The aim is to find, among 15 crystals that contain arsenic, one with a bulk modulus of 40.3 GPa, within 3.0 GPa. Candidates are calculated one by one with PBE in the unnamed plane-wave code. Earlier calculations give the mean nearest-neighbour distance of each candidate:

| candidate | structure | mean nearest-neighbour distance (Å) |
|---|---|---|
| CsRb4Ca2As3 | I4/mmm | 3.43 |
| Mg3SbAs | Pmm2 | 2.75 |
| GaAlAs2 | R3m | 2.48 |
| Ga3InAs4 | P3m1 | 2.51 |
| AlInBiAs | R3m | 2.61 |
| Rb5Ca2As3 | I4/mmm | 3.42 |
| AlBAsN | P3m1 | 1.80 |
| Cs5Ca2As3 | I4/mmm | 3.50 |
| In2AsP | C2 | 2.61 |
| Al4SbAs2P | Pmm2 | 2.46 |
| K4ZnSbAs | R3m | 3.02 |
| Ga3SbAs2 | Pm | 2.52 |
| GaIn2As2P | Imm2 | 2.51 |
| Ga4SbAsP2 | R3m | 2.44 |
| LaPd2As2 | P4/mmm | 2.72 |

For crystals that contain arsenic, earlier results link a larger mean nearest-neighbour distance to a lower bulk modulus in most cases, which helps pick the next candidate. First: Ga4SbAsP2. Result: 60.9 GPa. Since the value is too high, LaPd2As2 is tried next for its larger mean nearest-neighbour distance of 2.72 Å. It gives 93.4 GPa. The result for LaPd2As2 moved away from the target, against the rule of thumb. So the mean nearest-neighbour distance is not all that counts. The search continues. Since the value is too high, Rb5Ca2As3 is tried next for its larger mean nearest-neighbour distance of 3.42 Å. It gives 17.7 GPa. The last two results, joined by a straight line, reach the target at a mean nearest-neighbour distance of about 3.21 Å. Of those left, K4ZnSbAs (3.02 Å) is closest. It gives 13.6 GPa. Contrary to the guide, K4ZnSbAs moves the result away from the target. Other factors besides the mean nearest-neighbour distance matter here. The search continues. Since the value is too low, Mg3SbAs is tried next for its smaller mean nearest-neighbour distance of 2.75 Å. It gives 39.7 GPa. The result lies within the tolerance, so this is the crystal being sought.